I looked for a crystal among 10 crystals that contain zirconium with an effective electron mass of 0.86 mₑ, give or take 0.03 mₑ. Each candidate was calculated in turn with PBEsol in VASP.

Earlier calculations already give the band gap for all candidates. Here they are:

```
candidate         structure  band gap (eV)
ZrSn2Pb3O9           P4/mmm           1.93
Sr2Zr3SnO9           P4/mmm           2.76
ZrHf3O8                R-3m           3.53
ZrHf2GeO8              Cmmm           2.42
Ca2ZrHfO6              I4/m           3.90
Ba4Zr2HfTiO12          I4mm           2.67
ZrHf5N6O3                Cm           1.88
ZrHf2O6               P-3m1           3.52
Ba3Zr2S7             I4/mmm           0.37
ZrRuTe         half-Heusler           1.04
```

I chose the next candidate using a trend from earlier results for crystals that contain zirconium: where the band gap is larger, the effective electron mass is mostly larger as well.

First candidate: ZrHf2O6, with 0.93 mₑ. Too high. I moved to Ba4Zr2HfTiO12, whose band gap is smaller at 2.67 eV, and got 0.62 mₑ. Since the result is below the target, I picked Sr2Zr3SnO9, with a larger band gap of 2.76 eV. Its result is 0.87 mₑ. That is close enough to 0.86 mₑ, so the search ends with this crystal.